SnO2 (rutile): adjusting the biaxial strain in the (110) plane to reach a given band gap

Our question concerns SnO2 (rutile): what biaxial strain in the (110) plane brings its band gap to 0.683 eV, give or take 0.030 eV? To find out, we run PBEsol calculations in Elk. All calculations start from structures that were relaxed with r2SCAN in a previous step. You are limited to the settings 0, +1.2, +2.4 and +3.6 %, and no runs can be made at values in between.

Our first run is at 0 %, and it comes out at 0.924 eV.

Since the first run already sat at an end of the range and came out too high, the search can only move the other way. +1.2 % gives 0.692 eV.

This lies within the tolerance of the target, so the search ends here.